# Screening crystals that contain molybdenum for a target elastic constant C12

Target: an elastic constant C12 of 42 GPa, within 7 GPa, among 10 crystals that contain molybdenum. Each candidate is calculated in turn using LDA in SIESTA.

For each candidate, the volume per atom from earlier calculations is as follows.

```
candidate	structure	volume per atom (Å³)
ZrMoN2	P-3m1	10.731
AlMo3	Pm-3n	14.736
MoSiC2	P-4m2	11.550
MoTeS	R3m	20.075
AgMo3	Cu3Au type	15.123
ZrMoCN	R3m	10.940
PtMoTe4	P-6m2	24.470
MoSe2	P6_3/mmc	19.652
ZrMoN2	P-6m2	10.613
MoS2	R3m	16.865
```

Among crystals that contain molybdenum, a larger volume per atom has mostly gone with a lower elastic constant C12 in earlier results. The choice follows this. A first calculation, for MoSiC2, gives 117 GPa. Above target. Next is MoS2, whose volume per atom is larger, at 16.865 Å³. It returns 64 GPa. A straight line through the last two results puts the target at a volume per atom of about 19.071 Å³. Of those left, MoSe2 comes nearest (19.652 Å³) and gives 48 GPa. Close enough to 42 GPa, so this crystal is the one looked for.